For CdS (zinc blende) I look for the thickness of a film with (110) faces at which the band gap comes to 1.944 eV, within 0.010 eV, using r2SCAN calculations in GPAW. My calculations are limited to the following settings: 6.2, 8.2, 10.3 and 12.4 Å.

My first calculation is at 8.2 Å. It gives 2.054 eV. So far the result is too high, but one point alone does not show the direction. At 12.4 Å I obtain 1.881 eV.

The target lies between the results at 8.2 Å and 12.4 Å, so I try 10.3 Å, which lies between the two. It gives 1.949 eV. The result lies within the tolerance of the target, so I am done after three runs.